For NiCu2Sn (Amm2), which strain along [010] under uniaxial stress gives a density of 9.476 g/cm³, within 0.007 g/cm³? I find out by running PBEsol calculations in VASP. I can only run the calculations at -2.4, -1.2, 0, +1.2 and +2.4 %, so the answer must be picked from these settings.

I begin with 0 %, which yields 9.505 g/cm³. With the value too high, I look at what we know: stretching a crystal usually lowers its density. This points me to +2.4 %, and that run gives 9.441 g/cm³. The linear estimate from the last two runs is about +1.1 %. I use +1.2 %, the nearest available setting, which gives 9.472 g/cm³. The result lies within the tolerance, so I am done after three runs.